This section searches 14 sheets that contain gallium for one whose ionisation energy equals 6.00 eV, allowing a deviation of 0.04 eV. Each candidate is calculated separately in GPAW with PBEsol.

For each candidate, the mean nearest-neighbour distance has been determined in previous calculations, as summarised in the table below.

| candidate | mean nearest-neighbour distance (Å) |
|---|---|
| Ga2In4TeSe5 | 2.58 |
| CrGaS2I2 | 2.51 |
| GaGeBiSe4 | 2.63 |
| Ga2SeS | 2.41 |
| Ga8Te2Se5S | 2.46 |
| GaN | 1.87 |
| Ga2InTe3 | 2.60 |
| Ga6TeSe3S2 | 2.44 |
| GaInCl6 | 2.40 |
| GaIn5Te6 | 2.73 |
| Ga2TeSe | 2.50 |
| GaIn2S3 | 2.40 |
| GaIn5Te4Se2 | 2.68 |
| Ga3Tl3Se4S2 | 2.46 |

The choice of candidates draws on earlier results for sheets that contain gallium, which indicate that a larger mean nearest-neighbour distance mostly goes together with a lower ionisation energy.

The first candidate is Ga3Tl3Se4S2, with an ionisation energy of 5.83 eV.

Since the result falls short of the target, the next candidate is chosen with a smaller mean nearest-neighbour distance. This is Ga2SeS, with a mean nearest-neighbour distance of 2.41 Å, and its calculation yields 6.02 eV.

With this result, the crystal sought has been found, the target of 6.00 eV having been met after two runs.